## Biaxial strain in the (001) plane as a control on the in-plane stress of Pb8SeS7 (P2/m)

At which biaxial strain in the (001) plane does the in-plane stress of Pb8SeS7 (P2/m) come to 0.470 GPa, within 0.100 GPa? We answer this with MACE-MPA-0 calculations in MACE. Runs are available at -1.5, -0.75, +0.75 and +1.5 % and at no other setting.

We start at +1.5 % and obtain 0.961 GPa. The value so far is too high. Since more stretching needs more tensile stress, the search moves to +0.75 %, which gives 0.487 GPa. The result lies within the tolerance, which ends the search after two runs.